**Screening crystals of space group Pm-3m by density**

Calculations with VASP 6.6.1, using BLYP, are performed candidate by candidate in order to find which of 15 crystals of space group Pm-3m has a density of 4.087 g/cm³, within 0.300 g/cm³. The mean atomic mass is already known for every candidate and is listed in the following table.

```
candidate  mean atomic mass (u)
Au                       196.97
Tl                       204.38
Cr                        52.00
Sb                       121.76
Mn                        54.94
Ti3AlC                    36.52
Te                       127.60
Sr3SnO                    79.51
Ge                        72.63
Na                        22.99
Ba                       137.33
CaH4                       8.82
B                         10.81
Ni                        58.69
Cu                        63.55
```

Among crystals of space group Pm-3m, a higher mean atomic mass has generally gone together with a higher density in earlier results. The search makes use of this.

For Mn, the first crystal calculated, the density is 7.357 g/cm³. The value lies above the target, and CaH4, whose mean atomic mass of 8.82 u is lower, is tried next. The result is 0.953 g/cm³. Joining the last two results by a straight line suggests a mean atomic mass near 31.39 u. Among those left, Ti3AlC (36.52 u) is the nearest and gives 4.029 g/cm³. As the value lies within the tolerance of the target, this crystal is the one sought, found after three runs.